**Mean nearest-neighbour distance of Ag2AuSn (P3m1) as a function of biaxial strain in the (0001) plane**

The task is to find the biaxial strain in the (0001) plane at which the mean nearest-neighbour distance of Ag2AuSn (P3m1) reaches 2.9040 Å, within 0.0005 Å. vdW-DF-cx calculations in SIESTA 5.4.2 provide the answer. The available runs cover 0, +0.5, +1 and +1.5 % and no settings in between.

The first run, at +0.5 %, gives 2.9094 Å. Too high. Since one point does not fix the direction, a second run at +1 % follows and yields 2.9043 Å. This is close enough to 2.9040 Å to meet the tolerance, so no further runs follow.